Searching crystals that contain zinc for a crystal with a chosen band gap

Calculations with HSE06 in VASP, one candidate at a time, are used to find which of 17 crystals that contain zinc has a band gap of 3.34 eV, allowing 0.10 eV. Before these calculations, the crystal structures had been relaxed with a different method, LDA. What is known beforehand is the mean atomic mass of each crystal, listed in the table below.

```
candidate	structure	mean atomic mass (u)
Sr2ZnWO6	P2_1/c	52.05
MgHf2ZnO6	R3	54.27
InGaZnO4	R3m	44.85
Mg3Zn5S8	Pm	41.02
ZnCdHgS3	Imm2	79.09
ZnCd3Te3Se	R3m	108.05
Zn4SeS3	P3m1	54.58
ZnCdTe2	P-4m2	108.25
ZnCdSeS	R3m	72.21
LiZnAs	half-Heusler	49.08
Mg2Zn3CdSe6	P31m	69.25
MgZnSe2	P3m1	61.91
MgZnGe2O6	R3	33.09
ZnCdSe2	P-4m2	83.93
ZnTe	zinc blende	96.49
Zn5CdS3O3	P3m1	48.62
MgZnO2	R3m	30.42
```

The choice is guided by a trend seen in earlier results for crystals that contain zinc: those with a higher mean atomic mass mostly have a smaller band gap.

The first candidate is Zn5CdS3O3, and its band gap comes out at 1.04 eV. Since the value is below the target, the search moves to a crystal with a lower mean atomic mass, namely MgZnO2 (30.42 u), which gives 3.27 eV. This result is close enough to the target of 3.34 eV, which makes this crystal the one sought.